## Finding a target maximum zone-centre phonon frequency without LO shift in crystals with the Heusler structure

The task is to find, among 13 crystals with the Heusler structure, a crystal with a maximum zone-centre phonon frequency without LO shift of 210 cm⁻¹, give or take 8 cm⁻¹. We compute the candidates one by one with MACE-MPA-0 in MACE. The table lists the known mean atomic mass of every candidate.

| candidate | mean atomic mass (u) |
|---|---|
| Co2NiSn | 73.8 |
| TaZn2Ru | 103.2 |
| MnFe2Si | 48.7 |
| HfFe2C | 75.5 |
| HfVMn2 | 84.8 |
| YTlAu2 | 171.8 |
| GaNi2Ru | 72.0 |
| Ba2NdIn | 133.4 |
| Al2RhRu | 64.5 |
| Ba2AgSb | 126.1 |
| ZrCu2Ag | 81.5 |
| AlRu2Mo | 81.3 |
| AgPd2Sn | 109.9 |

Among crystals with the Heusler structure, mean atomic mass and maximum zone-centre phonon frequency without LO shift mostly move in opposite directions: a higher mean atomic mass tends to mean a lower maximum zone-centre phonon frequency without LO shift. This guides our choice. The first candidate is AgPd2Sn. Its maximum zone-centre phonon frequency without LO shift comes out as 137 cm⁻¹. Below target. AlRu2Mo has a lower mean atomic mass, 81.3 u, and gives 295 cm⁻¹. From the last two results, a straight line gives about 96.7 u for the mean atomic mass. We take TaZn2Ru (103.2 u) and get 210 cm⁻¹. This crystal fits, and the search is done after three runs.